From a set of 13 crystals that contain strontium, a crystal with a volume per atom of 18.49 Å³, allowing a deviation of 2.00 Å³, is to be found. Each candidate is calculated individually in VASP 6.6.1 at the PBE level.

The following table gives the known mean atomic mass of every candidate.

```
candidate                  mean atomic mass (u)
Sr3Be4 (Pm-3m)                               43
SrLaMg6 (Amm2)                               47
SrSi4 (Cmmm)                                 40
SrAl4Bi2 (I4/mmm)                            88
Sr3Ru (Cu3Au type)                           91
SrZn2Tl2 (Cmmm)                             125
SrGaI3 (cubic perovskite)                   108
Sr3Os (I4/mmm)                              113
SrTiO3 (P6/mmm)                              37
SrMg3O4 (I4/mmm)                             28
Sr4Er (R-3m)                                104
Sr2MgTe3 (I4/mmm)                            97
Rb3Sr (I4/mmm)                               86
```

The choice of candidates is guided by earlier results for crystals that contain strontium, in which a higher mean atomic mass mostly goes with a larger volume per atom.

A first calculation is made for SrSi4, yielding 21.77 Å³. The last result exceeds the target. A candidate with a lower mean atomic mass is therefore calculated: SrTiO3 (37 u), which yields 18.67 Å³. This crystal is therefore accepted as the one looked for, and the search is concluded.